Using LDA in CP2K, we searched among 9 crystals of three elements for one whose band gap is 0.465 eV, allowing a deviation of 0.030 eV, and calculated the candidates one by one.

Earlier calculations have already given the formation energy for every candidate, and these values are collected in the following table.

| candidate | formation energy (eV/atom) |
|---|---|
| MgSnAs2 (R3m) | −0.22 |
| Zn5Te4S (R3m) | −0.48 |
| In2CuAg (Pmm2) | 0.10 |
| Sn3Se4S2 (Cm) | −0.37 |
| Cs4TiSe4 (P-43m) | −1.23 |
| CuPSe (Pnma) | −0.14 |
| MoSeS (P6_3mc) | −0.89 |
| SiPbP2 (R3m) | 0.05 |
| VTeSe (P-6m2) | −0.49 |

Among crystals of three elements, a higher formation energy has generally gone together with a smaller band gap in earlier results, so the search was steered accordingly. The search opened with SiPbP2, which gave 0.291 eV. That was lower than wanted, so the search continued with CuPSe, which has a lower formation energy at −0.14 eV/atom. Its result was 0.000 eV. The result for CuPSe moved away from the target, contrary to the rule of thumb, so the formation energy is evidently not all that counts. We continued the search from there. With the value below the target, we moved to Zn5Te4S, whose formation energy of −0.48 eV/atom is lower, and found 0.446 eV. That matches the target of 0.465 eV, and the search was complete.